# Screening films that contain aluminium for a target band gap

Target: a band gap of 4.712 eV, within 0.100 eV. Candidates: 10 films that contain aluminium. Method: PBEsol in VASP, one candidate at a time.

The following table gives the known mean nearest-neighbour distance of the candidates. All values are from earlier calculations.

```
candidate           crystal structure                    film  mean nearest-neighbour distance (Å)
AlAuO2(11-20)                    R-3m                   8.7 Å                                 1.90
Al2GaIn2As5(11-20)                R3m                   4.1 Å                                 2.46
AlGa2P2N(11-20)                  P3m1                   3.6 Å                                 2.07
AlNi(100)                        C2/m                  21.4 Å                                 2.43
Al5NiAg2(110)                    Pmm2                   9.3 Å                                 2.57
LuAl3(0001)                  P6_3/mmc                   6.9 Å                                 2.80
Al2Si2O7(001)                       –  9 Å, Al at the surface                                 1.64
AlCuAg(11-20)                    P3m1                   4.2 Å                                 2.53
InAlN2(010)                    Pna2_1                  13.3 Å                                 1.93
AlPO4(100)                        I-4                   7.6 Å                                 1.58
```

The search relies on a rule for films that contain aluminium. From earlier results, those with a larger mean nearest-neighbour distance mostly show a smaller band gap.

Candidate 1 is AlGa2P2N(11-20), with a result of 2.186 eV. This is too low. So a crystal with a smaller mean nearest-neighbour distance is next: Al2Si2O7(001), with 1.64 Å. It gives 4.750 eV. This is the one that was looked for. The search stops after two runs.